**Finding the biaxial strain in the (0001) plane at which Sn2SeS3 (P3m1) reaches a target band gap**

We seek the biaxial strain in the (0001) plane at which the band gap of Sn2SeS3 (P3m1) reaches 0.40 eV within 0.02 eV, using calculations with PBE+D3(BJ) in GPAW 26.7.0. Calculations are available only at -3.6, -2.4, -1.2 and 0 %.

The calculation at 0 % comes first and gives 0.62 eV.
The first run, at the limit of the available settings, gave too high a value. Only the settings on one side are left, and −2.4 % is tried next: 0.40 eV.
This is within tolerance of the target, and the search ends.